Target density of states near the Fermi level for IrMo3 (Pm-3n): search over biaxial strain in the (001) plane

For IrMo3 (Pm-3n), the biaxial strain in the (001) plane giving a density of states near the Fermi level of 1.204 states/eV per atom within 0.004 states/eV per atom is located by calculations with PBE in SIESTA. The crystal structures had been relaxed beforehand with PBEsol. Calculations are available only at the following settings: -1.2, 0, +1.2 and +2.4 %.

At 0 %, the first run yields 1.173 states/eV per atom. This is below the target, and a single run does not show which way to go, so a second run is made at +2.4 %. It gives 1.232 states/eV per atom.

From a straight line through the two latest runs, the target lies at about +1.3 %. The nearest setting available is +1.2 %. It gives 1.204 states/eV per atom. This meets the target within the tolerance. In total, three runs were needed.